Which thickness of a film with (001) faces brings ZrNbP (Pnma) to the set mean nearest-neighbour distance

Target: a mean nearest-neighbour distance of 2.6138 Å for ZrNbP (Pnma), within 0.0010 Å, to be reached by adjusting the thickness of a film with (001) faces. Runs use SevenNet-0 in SevenNet. Calculations are available at 4.1, 8.2, 12.4 and 16.5 Å and at no other settings.

A first calculation at 12.4 Å yields 2.6099 Å. This falls short, and the right direction is not yet known. A second run at 16.5 Å gives 2.6134 Å. The search ends with this run, as the result lies within the tolerance.